The mean nearest-neighbour distance of NaSbTe2 (R-3m) should come to 3.0834 Å, within 0.0006 Å. The strain along [0001] under uniaxial stress that achieves this is sought with LDA in Quantum ESPRESSO 7.5. The available settings are 0, +1.2, +2.4 and +3.6 %, and nothing in between can be run.

A first calculation at 0 % returns 3.0709 Å. Because stretching a crystal usually moves its atoms apart, a value that is too low calls for a move toward +1.2 %. There the result is 3.0747 Å. By a linear estimate, the target lies near +3.9 %. The next run uses the nearest setting, +3.6 %, and returns 3.0833 Å. Here the search ends, since the result is within the tolerance.

Below, each run from the text above appears in sequence.

```
strain (%)  mean nearest-neighbour distance (Å)
0                                        3.0709
1.2                                      3.0747
3.6                                      3.0833
```